### Using biaxial strain in the (001) plane to adjust the strain normal to the plane of Nb (bcc)

The question is this. At which biaxial strain in the (001) plane does the strain normal to the plane of Nb (bcc) reach -0.841 %, within 0.200 %? We answer it with calculations using EAM in LAMMPS. Not every setting can be computed. The runs are limited to -1.5, -0.75, +0.75 and +1.5 %.

We start at -0.75 %. The result is 0.825 %. Here the result is too high. Since a crystal that is stretched in a plane usually gets thinner across it, we can tell where to look rather than guess. The next run uses +0.75 %, and it yields -0.772 %. The run at +0.75 % gives -0.772 %, which is close enough to -0.841 %. The search ends after two runs.